In this search, the setting that changes is the pressure, and the goal is a density of 5.671 g/cm³ for WMoO6 (P4/mmm), within 0.020 g/cm³. All runs use vdW-DF-cx in SIESTA 5.4.2. It helps to keep in mind that the calculations cover just 0, 4, 8 and 16 GPa, and nothing beyond these settings.

We begin at 0 GPa, which gives 5.615 g/cm³. It is known that pressure raises the density. Because the result obtained so far is too low, the next run uses 4 GPa, and it yields 5.708 g/cm³. The target of 5.671 g/cm³ falls in the gap between two neighbouring settings, 0 GPa and 4 GPa. Both results stay outside the tolerance, so no setting qualifies. The best available is 4 GPa, giving 5.708 g/cm³, while a straight-line estimate between the two points to about 2.4 GPa.